Calculations with LDA in CP2K 2026.2 are used to find the biaxial strain in the (0001) plane at which Al2Ga3SbAs4 (R3m) has a mean nearest-neighbour distance of 2.458 Å, within 0.001 Å. Calculations can be carried out at 0, +0.8, +1.6 and +2.4 % and at no other settings.

The initial calculation is performed at 0 % and yields 2.451 Å.

The value obtained so far is too low. Since stretching a crystal usually moves its atoms apart, +1.6 % was run next, and 2.458 Å was obtained.

The tolerance is met, and the search is concluded after two runs.